The aim here is to find the pressure at which LuScAl2O6 (P2_1/c) has a volume per atom of 10.28 Å³, within 0.04 Å³. The calculations use r2SCAN in VASP 6.6.1. Runs exist for 0, 3, 6, 9 and 12 GPa and for no other settings.

We start at 0 GPa, which gives 11.12 Å³.

So far the result is too high. We know that pressure lowers the volume per atom, so the search moves to 3 GPa. That run gives 10.90 Å³.

A linear estimate from the last two runs points to about 11.5 GPa. We use 12 GPa, the closest setting available, and get 10.28 Å³.

Done: 12 GPa gives 10.28 Å³, which meets the target of 10.28 Å³. In all, the search needed three runs.